We asked at which biaxial strain in the (001) plane the strain normal to the plane of Ti6AlNi (Pm-3) reaches −0.383 %, to within 0.090 %, and answered this with r2SCAN+rVV10 calculations in the unnamed code. The setting can take only the values -1, -0.5, +0.5 and +1 %, and no other values were available for the calculations.

The first run, at −0.5 %, gives 0.431 %. At this point the value is too high. It is known that a crystal that is stretched in a plane usually gets thinner across it. Following this, we chose +0.5 %, which gives −0.427 %. This is within the tolerance of the target, and the search ends here. An interpolation between the runs places the exact target of −0.383 % at about +0.449 %.